### Which share of S replaced by I gives CdS (zinc blende) the wanted lattice parameter a

We searched for the share of S replaced by I that gave CdS (zinc blende) a lattice parameter a of 5.9544 Å, within 0.0070 Å. The calculations used r2SCAN in VASP 6.6.1. The available settings were 0, 3.7, 6.25 and 12.5 %. No others could be used.

We started at 12.5 %. The result was 6.0173 Å. The first run sat at the edge of the available settings, and its value came out too high. That left one side to search. 6.25 % came next and gave 5.9522 Å. That met the tolerance. The search was over after two runs.